Target: volume per atom of TiCo4Mo (F-43m) equal to 11.61 Å³, within 0.01 Å³. The strain along [111] under uniaxial stress needed is found from PBEsol calculations in VASP 6.6.1. Runs are possible only at the following settings: 0, +0.5, +1 and +1.5 %.

Starting at +1.5 %, a value of 11.70 Å³ is found. Result so far: too high. It is known that stretching a crystal usually gives it more volume. Accordingly, +1 % was run next and gave 11.67 Å³. A straight line through the last two runs reaches the target at about 0.00 %. The nearest available setting, 0 %, gives 11.61 Å³. This falls within the tolerance, so no further settings were tried.

The runs are summarised in the following table, in order of execution.

```
strain (%)  volume per atom (Å³)
1.5                        11.70
1                          11.67
0                          11.61
```